Among 12 crystals that contain antimony, we seek one with a band gap of 0.33 eV, allowing a deviation of 0.05 eV. Each candidate is calculated separately with PBE+D3(BJ), using SIESTA 5.4.2. The crystal structures used here had already been relaxed with PBE before these calculations were run.

For every candidate, the mean atomic mass is known in advance and is listed in the following table.

```
candidate	mean atomic mass (u)
CuSbSe2 (Pnma)	86
Ga5Sb2As3 (Cm)	82
GaAlSb2 (Pmc2_1)	85
AlGa2Sb2As (Imm2)	81
Ga4InSb5 (R3m)	100
Al4SbAsP2 (Cm)	46
Na2BiSbO6 (R3)	47
Al2Ga3Sb5 (I-4m2)	87
GaIn2Sb2As (Cm)	103
Sb4Te5Se (Cm)	120
In4SbAs3 (P3m1)	101
Sr4Sb2O (I4/mmm)	87
```

Among crystals that contain antimony, earlier results indicate that a higher mean atomic mass mostly goes with a smaller band gap, so the search was steered by the mean atomic mass of each candidate.

Calculating In4SbAs3 first yields a band gap of 0.00 eV.

The value falls short, so CuSbSe2 is calculated next, as its mean atomic mass of 86 u is lower. This gives 0.60 eV.

To bring the value down, the search turns to Al2Ga3Sb5, which has a higher mean atomic mass of 87 u. Its result is 0.32 eV.

This crystal is therefore the one the search was looking for, found after three runs.